Identification of a crystal with a specified linear thermal expansion coefficient at 300 K among crystals of space group Cmcm

The aim is to identify which of 12 crystals of space group Cmcm has a linear thermal expansion coefficient at 300 K of 30 ×10⁻⁶/K within 1 ×10⁻⁶/K. Candidates are calculated one after another with PET-OMAD-S in UPET 0.3.1. The following table lists the formation energy of every candidate, as known from earlier calculations.

| candidate | formation energy (eV/atom) |
|---|---|
| YSi | -0.929 |
| ZrSi2 | -0.763 |
| AlMoB | -0.483 |
| Mg2Cd | -0.092 |
| SrPd | -0.540 |
| YGe | -0.975 |
| BaPd | -0.476 |
| ScSi | -0.914 |
| TiSi2 | -0.670 |
| ZrSi | -1.029 |
| YGa | -0.697 |
| SrSi | -0.518 |

Among crystals of space group Cmcm, earlier results show that the linear thermal expansion coefficient at 300 K is mostly larger where the formation energy is higher. The candidates are chosen with this in mind.

A first calculation is made for ZrSi, yielding 8 ×10⁻⁶/K.

A higher formation energy is sought in the next candidate because the last result lies below the target. This leads to Mg2Cd, with -0.092 eV/atom, which gives 30 ×10⁻⁶/K.

The search ends here, since this crystal reaches the target of 30 ×10⁻⁶/K within the tolerance after two runs.